### Finding the biaxial strain in the (0001) plane at which Si3N4 (P31c) has the wanted minimum direct gap

Using PBE+D4 in VASP 6.6.1, we search for the biaxial strain in the (0001) plane that brings the minimum direct gap of Si3N4 (P31c) to 4.54 eV, accepting any result within 0.03 eV. The crystal structures were relaxed beforehand with PBEsol, a different method from the one used for these values. The setup allows runs at 0, +1, +2 and +3 % only, and nothing in between.

The search begins at 0 %, with a result of 4.72 eV. The first run already used the setting at the end of the range, and its value came out too high. Only settings on one side remain, so the next run used +2 %, which gave 4.34 eV. Drawing a straight line through the last two results puts the target at roughly +0.9 %. The next run was therefore at +1 %, the nearest available setting, and gives 4.54 eV. The value is within the tolerance, and we stopped the search at this point, after three runs in total.